Band gap of SiC (R3m) as a function of strain along [0001] under uniaxial stress

We search for the strain along [0001] under uniaxial stress that brings the band gap of SiC (R3m) to 1.68 eV within 0.01 eV, using PBEsol in VASP. The available runs cover 0, +1.5, +3 and +4.5 % and no settings in between.

The first run, at 0 %, gives 1.90 eV. The search opens at the extreme end of the range, and the result there is too high. That leaves settings on one side only. We run +1.5 % next and obtain 1.84 eV.

A straight line through the last two runs reaches the target at about +5.5 %. The nearest available setting is +4.5 %, which gives 1.68 eV. That result meets the tolerance, and the search ends after three runs.